A formation energy of -1.999 eV/atom, to within 0.080 eV/atom, is sought among 10 crystals that contain tungsten. One candidate at a time is calculated with PBE in SIESTA. Known values of the mean atomic mass are given for all candidates in the following table.

\begin{tabular}{lr}
\hline
candidate & mean atomic mass (u) \\
\hline
LiLaW2O8 (I-4) & 53.5 \\
W3MoO12 (P4) & 52.5 \\
V3WO8 (Cmmm) & 38.7 \\
TaNb2WB4 (R3m) & 74.2 \\
Ir2WMoO8 (Pmmm) & 66.0 \\
HfWH2O6 (R-3) & 46.0 \\
ZrWO2 (P-6) & 76.8 \\
ZrW3O8 (P1) & 64.2 \\
AlW2 (Fmmm) & 131.6 \\
HfWO4 (Cmmm) & 71.1 \\
\hline
\end{tabular}

Earlier results for crystals that contain tungsten show that a higher mean atomic mass mostly goes with a higher formation energy. This is used to guide the choice of candidates.

The first candidate is W3MoO12, and its formation energy comes out as -2.187 eV/atom.

Too low a value calls for a higher mean atomic mass, and LiLaW2O8, with 53.5 u, is calculated next, yielding -2.651 eV/atom.

Contrary to the rule of thumb, the result for LiLaW2O8 moved away from the target. The mean atomic mass is therefore not a sufficient guide, and the search is continued. Since the result is too low, a higher mean atomic mass is required. The candidate TaNb2WB4 (74.2 u) gives -0.580 eV/atom.

By a straight line through the last two points, the target lies near a mean atomic mass of 60.0 u. ZrW3O8, with 64.2 u, comes closest and gives -2.043 eV/atom.

This crystal is accordingly taken as the one that was looked for, and no further crystals are examined.